For TiC (rock salt), the aim is to find the pressure at which the mean nearest-neighbour distance comes to 2.1866 Å within 0.0010 Å. Calculations with MEAM, carried out in LAMMPS, settle the matter. The calculations, however, can be carried out only at the settings 0, 2, 4 and 8 GPa, and the answer must therefore be sought among these values.

The first run, at 0 GPa, gives 2.2100 Å. It is known that pressure usually brings the atoms closer together. With the current value too high, this fixes the side on which the search must continue, and the run with 2 GPa returned 2.2040 Å. A linear estimate from the last two results places the target at about 7.8 GPa, so the next run is made at 8 GPa, the closest setting available, and gives 2.1872 Å. The value is within the tolerance, so the search stops at this point.

All of these calculations are gathered in the table that follows, in the order in which they were performed.

```
pressure (GPa)	mean nearest-neighbour distance (Å)
0	2.2100
2	2.2040
8	2.1872
```